We look for the pressure that brings the mean nearest-neighbour distance of HfSnS4 (Cmmm) to 2.5006 Å, allowing a tolerance of 0.0004 Å. The calculations use PET-MAD-S 1.6 in UPET. Since calculations could be done at 0, 0.5, 1 and 1.5 GPa only, the question must be answered among these values.

The search opens with a run at 0.5 GPa, which gives 2.5033 Å. At present the result is too high. We know that pressure usually brings the atoms closer together, and this points towards 1 GPa. That setting gives 2.5004 Å. This meets the target: at 1 GPa the result is 2.5004 Å, after two runs in all. For the record, interpolating between the runs gives about 0.966 GPa as the setting for exactly 2.5006 Å.